This exercise finds the biaxial strain in the (110) plane giving TiAlCo2 (P4/mmm) a mean nearest-neighbour distance of 2.5361 Å, within 0.0020 Å. All runs are PBE calculations in VASP. The calculations can be set up for the following settings and no others: 0, +1, +2 and +3 %.

A first run at 0 % returns 2.5246 Å. The value so far is too low. Since stretching a crystal usually moves its atoms apart, the next run uses +2 %. It gives 2.5461 Å. The linear estimate from the last two runs is about +1.1 %. We use the closest setting, +1 %, and get 2.5351 Å. This meets the target of 2.5361 Å within the tolerance, and the search stops.